**Finding the pressure that gives Zr (hcp) a target Fermi velocity**

For Zr (hcp), I need the pressure that brings the Fermi velocity to 3.44 ×10⁵ m/s, within 0.01 ×10⁵ m/s. The runs use optB86b-vdW in VASP. Only 0, 2, 4 and 6 GPa can be computed, so I stay with those.

The first run, at 2 GPa, gives 3.37 ×10⁵ m/s. That is below the target. I cannot yet tell the direction, so I run 6 GPa as well. Result: 3.51 ×10⁵ m/s. A straight line through the last two runs reaches the target at about 4.0 GPa. The nearest setting available is 4 GPa, which gives 3.44 ×10⁵ m/s. That meets the target: 4 GPa, with 3.44 ×10⁵ m/s.